Finding the thickness of a film with (11-20) faces that gives InN (wurtzite) a chosen mean nearest-neighbour distance

Calculations with PBEsol in SIESTA are used to find the thickness of a film with (11-20) faces at which the mean nearest-neighbour distance of InN (wurtzite) comes to 2.1185 Å, within 0.0020 Å. For this question the available settings are 3.6, 5.4, 7.2 and 9 Å. No other values can be computed.

A first run is made at 5.4 Å. It gives 2.1143 Å.

This lies below the target. To see which way the value moves, a second run is made at 7.2 Å, which gives 2.1188 Å. This result, 2.1188 Å at 7.2 Å, lies within the tolerance, and the search ends after two runs.